Calculations with PBE in GPAW are used to find which of 8 crystals that contain silicon has a band gap of 1.393 eV, within 0.070 eV. They are made for one candidate at a time. The geometry of each crystal comes from an earlier relaxation with PBEsol, which is a different method from the one used here. For every candidate the mean atomic mass is already known, and the table below lists it.

\begin{tabular}{lrr}
\hline
candidate & structure & mean atomic mass (u) \\
\hline
SiSn6O8 & P6\_3mc & 58 \\
Co2Pt2Si3Ge & Pm & 83 \\
MnSiN2 & Pna2\_1 & 28 \\
Ru2Si3 & P-4c2 & 57 \\
Si2Sn & P-3m1 & 58 \\
Pt4SiGe3 & Pm & 128 \\
Si5GeN8 & I-4 & 23 \\
TaWMo2Si8 & Cmm2 & 65 \\
\hline
\end{tabular}

Among crystals that contain silicon, a higher mean atomic mass has mostly gone together with a smaller band gap in earlier results, and the search makes use of this. For Si2Sn, the first candidate, the calculation gives a band gap of 0.000 eV. Too low. Following the rule of thumb, we choose Si5GeN8, whose mean atomic mass of 23 u is lower, and find 3.681 eV. The two latest results, taken on a straight line, point to a mean atomic mass of roughly 45 u. We choose Ru2Si3, whose mean atomic mass of 57 u is the nearest remaining, and obtain 0.368 eV. This is too low, so the next candidate should have a lower mean atomic mass: MnSiN2, with a mean atomic mass of 28 u. It gives 1.409 eV. With this, the crystal that matches the target of 1.393 eV has been found.